### A chosen mean nearest-neighbour distance for ZnSnN2 (P-6m2), reached by varying the strain along [1-100] under uniaxial stress

At which strain along [1-100] under uniaxial stress does the mean nearest-neighbour distance of ZnSnN2 (P-6m2) reach 2.0967 Å, within 0.0008 Å? Calculations with PET-MAD-S 1.6 in UPET should answer this. The available settings are -1, 0, +1 and +2 %, and no others.

At 0 %, the result is 2.1042 Å. So far the result is too high. We know that stretching a crystal usually moves its atoms apart. That points to -1 %, which gives 2.0968 Å. Close enough to the target of 2.0967 Å. The search ends after two runs.